Search among films with (110) faces for a given ionisation energy

Out of 16 films with (110) faces, I want one whose ionisation energy comes to 5.2 eV within 0.2 eV. The calculations use PBE in Quantum ESPRESSO, and I do them for one candidate at a time.

I collected the mean nearest-neighbour distance of the candidates from earlier calculations in the following table.

```
candidate       crystal structure                     film  mean nearest-neighbour distance (Å)
ZrGeTe4(110)               Cmc2_1                    3.8 Å                               2.7058
Ta2O5(110)                   Cmmm                    3.7 Å                               1.8975
HgTe(110)                       –  14 Å, Te at the surface                               2.8274
Ba3ZnP2S(110)              P4/mmm                    6.6 Å                               2.7037
Na2HgO2(110)               I4/mmm                    9.8 Å                               2.1310
Cd2As2O7(110)                C2/m                   11.1 Å                               1.8249
InN(110)              zinc blende                    3.6 Å                               2.0731
ZrO2(110)                I4_1/amd                    7.1 Å                               2.0064
Al3SbAs2(110)                   –  12 Å, Sb at the surface                               2.4887
YSc2In2N5(110)               C2/m                    9.4 Å                               2.1506
RbNaTiF6(110)               F-43m                   12.0 Å                               2.0398
BP(110)               zinc blende                    6.4 Å                               1.9156
Sr2SeS(110)                P4/mmm                   15.5 Å                               3.0399
SiO2(110)                  C222_1                    4.4 Å                               1.6386
CsRbGeF6(110)               F-43m                    9.5 Å                               2.1044
Ga2AsP(110)                Pmc2_1                    6.9 Å                               2.3624
```

Earlier results for films with (110) faces show that those with a larger mean nearest-neighbour distance mostly have a lower ionisation energy. This relation guides the choice among the candidates.

The first calculation, for HgTe(110), gives an ionisation energy of 4.9 eV.

The value lies below the target, which points to a smaller mean nearest-neighbour distance. The next candidate is ZrGeTe4(110), with 2.7058 Å, and it yields 5.0 eV.

That is within tolerance of the target, so this is the crystal the search was for.